This section records a search for the biaxial strain in the (001) plane that brings the density of SiO2 (C222_1) to 2.10 g/cm³, with a tolerance of 0.01 g/cm³. All runs use PBEsol in VASP. Calculations are available only at the following settings: -0.75, 0, +0.75 and +1.5 %.

At 0 %, the first run yields 2.16 g/cm³.

It is known that stretching a crystal usually lowers its density. With the current value too high, the next run therefore uses +1.5 % and returns 2.10 g/cm³. That is close enough to 2.10 g/cm³, and no further runs are made. In total two runs were needed.